**Pressure required for a target lattice parameter c in Ge2SeS (Pmn2_1)**

Target: a lattice parameter c of 4.3609 Å for Ge2SeS (Pmn2_1), within 0.0100 Å. Variable: pressure. Method: rVV10 in Quantum ESPRESSO 7.5. The available settings are limited to 0, 1.5, 3 and 4.5 GPa.

The search begins at 4.5 GPa, with a result of 4.2097 Å. Current result: too low. Because pressure usually shortens the lattice parameters, the search moves to 3 GPa. Result: 4.2769 Å. The last two runs, joined by a straight line, put the target near 1.1 GPa. The run at 1.5 GPa, the closest setting available, gives 4.3609 Å. This is within tolerance. The search ends.